The aim here is to find the pressure at which Sn3PbTe4 (Pm-3m) has a volume per atom of 32.0 Å³, within 0.2 Å³, using r2SCAN calculations in VASP 6.6.1. Runs are possible at 0, 1.5, 3 and 6 GPa and at no other setting.

We start at 0 GPa, which gives 33.0 Å³. At this point the result is too high. It is known that pressure lowers the volume per atom, so the search moves to 1.5 GPa, obtaining 32.0 Å³. That is within the tolerance of the target value, and no further runs are needed.